Here is how I searched 8 crystals of space group R-3c for a minimum direct gap of 6.199 eV, within 0.200 eV. The runs used PBE in FLEUR, one candidate at a time. Before these runs, the structures were relaxed with a different method, PBEsol.

The table lists the mean atomic mass of each candidate. These values were known beforehand.

```json
[
  {"candidate": "AlF3", "mean atomic mass (u)": 21.0},
  {"candidate": "ScInO3", "mean atomic mass (u)": 41.6},
  {"candidate": "Ga2S3", "mean atomic mass (u)": 47.1},
  {"candidate": "ScAlO3", "mean atomic mass (u)": 24.0},
  {"candidate": "Y2O3", "mean atomic mass (u)": 45.2},
  {"candidate": "Al2O3", "mean atomic mass (u)": 20.4},
  {"candidate": "PtPb4O6", "mean atomic mass (u)": 101.8},
  {"candidate": "Al2S3", "mean atomic mass (u)": 30.0}
]
```

For crystals of space group R-3c, earlier results show a clear trend. A higher mean atomic mass usually means a smaller minimum direct gap. So I picked candidates with that in mind.

1. I started with Al2S3, which gave 2.765 eV.
2. That falls short. A crystal with a lower mean atomic mass should help, so I ran Al2O3, whose mean atomic mass is 20.4 u. It gave 6.132 eV.

That matches 6.199 eV within the tolerance. This is the one. It took two runs.